For TiSiC2 (R3m), we seek the biaxial strain in the (0001) plane that brings the minimum direct gap to 1.415 eV, allowing a deviation of 0.004 eV. The values come from FLEUR MaX-R8.1 calculations with WC. Before these calculations, all structures were relaxed with PBEsol. Calculations are available at -1, 0, +1 and +2 % and at no other settings.

The first run, at 0 %, gives 1.358 eV. The value falls short of the target, but one run alone does not reveal which way the setting should change. A second run at +2 % gives 1.417 eV. Here the result agrees with the target of 1.415 eV to within the tolerance, and the search closes after two runs. If the runs are interpolated, the setting for exactly 1.415 eV comes out at about +1.93 %.